To find which of 9 crystals that contain aluminium reaches a band gap of 2.0 eV, to within 0.1 eV, the candidates go through G0W0@PBE calculations in ABINIT one at a time. These calculations start from structures that had already been relaxed with PBEsol.

The following table lists the known mean atomic mass of each candidate.

```
candidate  structure  mean atomic mass (u)
Al2AsP         P-4m2                    40
Al2InAsP2       P3m1                    51
AlN         P6_3/mmc                    20
ScAlN2        P4/mmm                    25
ScAlN2          P3m1                    25
GaAlN2         P-4m2                    31
Al2SbP          P3m1                    52
AlBP2           P3m1                    25
AlGaSbAs        P3m1                    73
```

Within crystals that contain aluminium, earlier results link a higher mean atomic mass to a smaller band gap in most cases. That link steers the choice.

For AlGaSbAs, the first candidate, the result is 0.7 eV.

The value is below the target, so the next choice is Al2SbP, with a lower mean atomic mass of 52 u, and it gives 0.9 eV.

The result lies below the target. We move to a crystal with a lower mean atomic mass, Al2AsP (40 u), and get 1.9 eV.

This is the crystal the search was looking for, found after three runs.